Picking one of the crystals of space group R-3m that contain tellurium by its lattice parameter a

The task is to find which of 8 crystals of space group R-3m that contain tellurium reaches a lattice parameter a of 4.436 Å ±0.030 Å. Candidates are run one by one with rVV10 in Quantum ESPRESSO.

Candidates and their known mean atomic mass:

```
candidate,mean atomic mass (u)
PbAs2Te2Se2,110
Bi2TeSe2,141
PbAs2Te2S2,97
PbBi2Te4,162
Nb4Te3,108
PbAs2Te2O2,92
Bi4Te3,174
Y4Te3,105
```

Earlier results for crystals of space group R-3m that contain tellurium show that a higher mean atomic mass mostly goes with a larger lattice parameter a, which guides the choice here.

The first candidate is PbAs2Te2S2, with a lattice parameter a of 4.054 Å. As the value fell short of the target, Bi2TeSe2, whose mean atomic mass is higher at 141 u, was calculated next and gave 4.329 Å. By a linear estimate the target needs a mean atomic mass of about 158 u. I ran PbBi2Te4 (162 u), the nearest remaining, and got 4.535 Å. Result: nothing found. To reach 4.436 Å, the crystal would need a mean atomic mass in the range 141 u to 162 u, judging by the runs so far and the search rule. None of the candidates not yet tried lies there. The closest was PbBi2Te4, with 4.535 Å.